The question here is at which share of S replaced by Bi the lattice parameter a of SnPb3S4 (P4/mmm) reaches 4.263 Å, within 0.003 Å. We answer it with r2SCAN calculations in VASP 6.6.1. You can choose from 0, 6.25, 12.5 and 25 %. Other settings cannot be run.

At 6.25 %, the first calculation comes out at 4.210 Å.

This is too low. To find out which way the value moves, we make a second run at 25 % and get 4.261 Å. This meets the target within the tolerance. The search took two runs in total.